To identify which of 11 crystals that contain mercury reaches a Young's modulus of 88.11 GPa within 1.00 GPa, the Young's modulus is calculated candidate by candidate with PET-OMat-S as implemented in UPET. The following table lists the candidates together with their volume per atom, taken from earlier calculations.

| candidate | structure | volume per atom (Å³) |
|---|---|---|
| GaAgHg2Se4 | I-42m | 28.25 |
| Hg2GeSnAs4 | I-4 | 28.20 |
| Hg5SeS4 | Cm | 27.72 |
| Mg2Hg4SeS5 | P3m1 | 26.29 |
| Ag2HgSiTeSe3 | Cm | 28.08 |
| CsHgCl3 | cubic perovskite | 31.49 |
| HgS | zinc blende | 26.98 |
| Ba2HgTeO6 | Fm-3m | 15.77 |
| Cs2HgPbBr6 | P4/mmm | 40.06 |
| Cd2HgTeSeS | C2 | 30.85 |
| Mg5HgTe4Se2 | P3m1 | 32.51 |

Among crystals that contain mercury, a larger volume per atom has been found in earlier results to go mostly with a lower Young's modulus, and the selection was guided accordingly. Calculation of Mg2Hg4SeS5 as the first candidate yields 43.71 GPa. To raise the result, a crystal with a smaller volume per atom is selected: Ba2HgTeO6 (15.77 Å³). Its calculation yields 88.71 GPa. This crystal meets the target within the tolerance and is thus the one being looked for.